Screening crystals that contain nitrogen for a given band gap

Among 12 crystals that contain nitrogen, one is sought whose band gap equals 4.23 eV within 0.09 eV. Each candidate is calculated in turn with r2SCAN in VASP. The following table gives the known mean atomic mass of every candidate.

| candidate | structure | mean atomic mass (u) |
|---|---|---|
| NbCrW2N4 | P3m1 | 71.08 |
| ZrPbN2 | P4/nmm | 81.61 |
| BeSiN2 | I-42d | 16.28 |
| Sc2InN3 | I-4m2 | 41.13 |
| Ta2VCN2 | Pm | 75.48 |
| Hf3Nb5C2N6 | Amm2 | 69.25 |
| YAl2N3 | Immm | 30.82 |
| HfSi2N4 | Imma | 41.53 |
| Sc2ZnSnN4 | Pm | 41.25 |
| Y6ScGaN8 | R-3m | 47.51 |
| TiTaWN3 | Pm | 75.78 |
| Nb3VN5 | Cm | 44.41 |

The choice is guided by earlier results for crystals that contain nitrogen, in which a higher mean atomic mass was mostly accompanied by a smaller band gap. The first candidate is Y6ScGaN8, whose band gap comes out as 0.72 eV. This is too low, so the next candidate should have a lower mean atomic mass: BeSiN2, with 16.28 u. It gives 4.21 eV. That result is within the tolerance, so this is the crystal that was sought.